The aim is to find the biaxial strain in the (001) plane at which the density of Fe5Co3NiPt (Amm2) reaches 10.468 g/cm³, within 0.009 g/cm³, using PBEsol calculations in VASP. At present, the calculations can be carried out at -2, -1, 0, +1 and +2 % only.

A first run at +1 % comes out at 10.372 g/cm³. The value so far is too low. Because stretching a crystal usually lowers its density, the next run uses -1 %, which gives 10.463 g/cm³. The search is complete after two runs, since the value meets the tolerance.